Calculations with PBEsol in GPAW 26.7.0, done one candidate at a time, are used to find which of 12 crystals that contain indium has a mean nearest-neighbour distance of 2.20 Å within 0.03 Å.

Known values of mean atomic mass for all candidates are listed below.

\begin{tabular}{lrr}
\hline
candidate & structure & mean atomic mass (u) \\
\hline
GaInN2 & R-3m & 53.14 \\
GaIn3Te4 & I-42m & 115.57 \\
ZnInCdPt & P4mm & 121.92 \\
Cr2In & I4/mmm & 72.94 \\
Ga3InAs4 & Pm & 77.96 \\
SrInSn & Pnma & 107.05 \\
AlGaInTe3 & C2/m & 99.05 \\
Al2In2BiP3 & Pm & 73.19 \\
Ga3InAs4 & Amm2 & 77.96 \\
InCu2Au2Sb & I4mm & 126.27 \\
InN & rock salt & 64.41 \\
InBi & R-3m & 161.90 \\
\hline
\end{tabular}

Within crystals that contain indium, earlier results link a higher mean atomic mass to a larger mean nearest-neighbour distance in most cases, which guides the choice of candidates.

The first candidate is ZnInCdPt, with a mean nearest-neighbour distance of 2.77 Å. With the result too high, Cr2In is chosen for its lower mean atomic mass of 72.94 u. It returns 2.51 Å. Since the result exceeds the target, GaInN2 follows, its mean atomic mass being lower at 53.14 u. The result is 2.19 Å. The search ends here, since this crystal meets the target of 2.20 Å.